### Screening zinc-doped crystals for a specified maximum gap near the Fermi level

For 8 zinc-doped crystals, the aim was to find one with a maximum gap near the Fermi level of 0.380 eV, within 0.060 eV. The maximum gap near the Fermi level was obtained one candidate at a time, with LDA in GPAW 26.7.0.

The distance to the site's neighbours of each candidate is known from earlier calculations and is listed below.

```
candidate	crystal structure	defect	mean distance to neighbours (Å)
GaCuSe2	I-42d	Zn-doped, cell of 32 atoms	2.400
Ga6SeS5	–	Zn-doped, sheet, cell of 36 atoms	2.318
NaLi3S2	Fd-3m	Zn-doped, cell of 24 atoms	2.653
AgAuF4	I4/mcm	Zn-doped, cell of 24 atoms	2.155
GaP	R3m	Zn-doped, +1.6% biaxial strain in the (111) plane, cell of 32 atoms	2.352
AlBN2	–	Zn-doped, sheet, cell of 32 atoms	1.851
Al2InN3	Cmc2_1	Zn-doped, cell of 24 atoms	1.996
Al3BAs4	R3m	Zn-doped, cell of 32 atoms	2.371
```

Among zinc-doped crystals, earlier results indicate that the maximum gap near the Fermi level is mostly smaller where the distance to the site's neighbours is larger. This served as a guide in the search.

First, Zn-doped Al2InN3 was calculated, with a result of 1.959 eV.

To bring the result down, Zn-doped Al3BAs4 was taken next, as its distance to the site's neighbours of 2.371 Å is larger. It gave 0.387 eV.

With this value the target of 0.380 eV is reached within the tolerance, and this crystal was taken as the answer after two runs.